This section determines the pressure that brings the minimum direct gap of Hg2Pb2SeS3 (P3m1) to 0.39 eV within 0.01 eV. The calculations use PBE in CP2K. A relaxation with PBEsol precedes these calculations and fixes the crystal structures. The setting must come from the list 0, 1.5, 3 and 4.5 GPa, as these are the only values at which a run is possible.

The first run, at 0 GPa, gives 0.34 eV. The search begins at one end of the available settings. The result lies below the target, which points the search inward. The run with 3 GPa follows and gives 0.43 eV.

A linear estimate from the last two runs places the target near 1.7 GPa. We run at 1.5 GPa, the closest available setting, and obtain 0.39 eV. With this value inside the tolerance, the search stops. It takes three runs in all.